## Tuning the energy above the bulk of MoSeS (R3m) by number of layers

The question addressed here is what number of layers gives MoSeS (R3m) an energy above the bulk of 0.50 J/m², allowing a deviation of 0.01 J/m². It is answered by calculations with r2SCAN+D3(BJ) in VASP 6.6.1. Only the following settings can be computed: 1, 2, 3 and 4 layers.

At 1 layer, the initial calculation yields 0.46 J/m².

With the first run at the outermost setting and its value too low, only settings on the opposite side are left to consider. The next run, at 2 layers, gives 0.50 J/m².

This agrees with the target of 0.50 J/m² within the tolerance, and the search ends after two runs.